The aim is a mean nearest-neighbour distance of 2.04 Å, within 0.03 Å, among 12 crystals that contain carbon. Each candidate gets its own PBEsol calculation in VASP 6.6.1.

Already available for every candidate is the mean atomic mass, listed here.

| candidate | structure | mean atomic mass (u) |
|---|---|---|
| ZrNbW2C4 | C2/m | 75.0 |
| Si4GeSn2C3 | Cm | 45.8 |
| MgAg3C | Pm-3m | 72.0 |
| Si3CN4 | Pm | 19.0 |
| Ta2W3C2N3 | P3m1 | 97.9 |
| Zr4In2CN | P-3m1 | 77.6 |
| CuAg2Se3C3N3 | Cm | 49.5 |
| CaCO3 | Ama2 | 20.0 |
| TiNb3C2 | Cm | 58.4 |
| WMoC | P3m1 | 97.3 |
| GePb5C4 | R3m | 115.7 |
| Zr3CN2 | C2/m | 52.3 |

Earlier results for crystals that contain carbon show that those with a higher mean atomic mass mostly have a larger mean nearest-neighbour distance. This guides the choice among the candidates.

1. Starting with CaCO3, the result is 1.50 Å.
2. The result lies below the target, so the search moves to a higher mean atomic mass. MgAg3C, at 72.0 u, gives 2.32 Å.
3. The two most recent results, joined by a straight line, point to a mean atomic mass of roughly 54.2 u. Zr3CN2, with 52.3 u, is the nearest remaining candidate, and its calculation gave 2.28 Å.
4. Too high. Next is Si4GeSn2C3, which has a lower mean atomic mass (45.8 u), giving 2.04 Å.

Close enough to 2.04 Å. This crystal is the one, found after four runs.